The search covers 11 crystals of space group C2/m that contain oxygen for a transverse speed of sound of 3.568 km/s ± 0.080 km/s. Each candidate is calculated separately with SevenNet-0 in SevenNet.

Mean atomic mass is already known for each candidate:

| candidate | mean atomic mass (u) |
|---|---|
| Li3Al2GaO6 | 20.0 |
| Sr2ZrHfO6 | 54.1 |
| Bi4AsIO4 | 110.2 |
| Bi4SbIO4 | 114.9 |
| LaGdCu2O4 | 60.9 |
| Na3Ti2CoO6 | 26.6 |
| ScGaO3 | 32.5 |
| Bi4PIO4 | 105.8 |
| Sc2Sn2O7 | 39.9 |
| Ca2ZrRuO6 | 36.8 |
| Ca2HfRuO6 | 45.6 |

The choice is guided by earlier results for crystals of space group C2/m that contain oxygen: where the mean atomic mass is higher, the transverse speed of sound is mostly lower.

The search starts with Ca2HfRuO6: transverse speed of sound is 3.207 km/s.

The value is too low. ScGaO3, whose mean atomic mass is lower at 32.5 u, gives 3.658 km/s.

From a straight line through the last two points, the target lies at a mean atomic mass of roughly 35.1 u. Ca2ZrRuO6, with 36.8 u, comes closest and gives 3.513 km/s.

That meets the target within the tolerance. This crystal is the one sought, and the search ends here.